Which crystal, of 10 crystals that contain calcium, reaches a density of 5.376 g/cm³, within 0.400 g/cm³? Candidates are calculated singly with MACE-MPA-0 in MACE 0.3.16. The table lists the known mean atomic mass for each candidate.

```
candidate           mean atomic mass (u)
Ca3GeS (Pm-3m)                        45
CaLa2CrO6 (R-3)                       47
CaZnGe2O6 (P4/mmm)                    35
CaPt3O4 (Pm-3n)                       86
CaYScO4 (I4mm)                        34
Ca2GaAgTe4 (I-42m)                    96
CaAu5 (F-43m)                        171
SrCaZrTiO6 (P4/n)                     36
Ca2CdC3N6 (C2/m)                      26
CaAlSi (P-6m2)                        32
```

Earlier results for crystals that contain calcium show that those with a higher mean atomic mass mostly have a higher density. This guides the choice of candidate.

First: SrCaZrTiO6. Result: 4.652 g/cm³. Too low. Next comes Ca3GeS, with a higher mean atomic mass of 45 u. Result: 2.618 g/cm³. The result of Ca3GeS is further from the target, not closer. So more than the mean atomic mass is at work. The search goes on. Since the value is too low, CaPt3O4 is tried next for its higher mean atomic mass of 86 u. It gives 11.463 g/cm³. Linear estimate: a mean atomic mass of about 58 u. Nearest remaining candidate: CaLa2CrO6, at 47 u. Result: 5.707 g/cm³. This crystal meets the target of 5.376 g/cm³, and the search ends after four runs.